This section finds the pressure that gives Al2BN3 (P3m1) a change in volume per atom of -2.72 %, within 0.20 %. All runs used PBEsol as implemented in GPAW. Only 2, 4, 6 and 8 GPa are available as settings for the runs.

Starting at 6 GPa, we obtain -2.45 %. Too high. The next run, at 4 GPa, shows which way to go: it gives -1.67 %. Since the result moved away from the target, we tried 8 GPa instead. It gives -3.21 %. The search ended without a setting that meets the tolerance. The results for the neighbouring settings 6 GPa and 8 GPa bracket the target of -2.72 %, yet both miss it. 6 GPa comes closest, at -2.45 %. A linear fit between the two points crosses the target at about 6.7 GPa.